The task is to find the pressure at which the lattice parameter b of GeO (Cmc2_1) reaches 4.663 Å, within 0.010 Å. Calculations with rev-vdW-DF2 in VASP answer this. Calculations are available only at 0, 1, 2 and 4 GPa.

At 0 GPa, the first run gives 4.782 Å. A result that is too high calls for a change of setting. The change is chosen because pressure usually shortens the lattice parameters. 2 GPa is taken next. It yields 4.692 Å.

Further in the same direction lies 4 GPa. The run there gives 4.626 Å. The target is 4.663 Å. It lies between the results of 2 GPa and 4 GPa, which are next to each other. Neither is close enough. The best available setting is 2 GPa, giving 4.692 Å. Interpolating between the two gives about 2.9 GPa.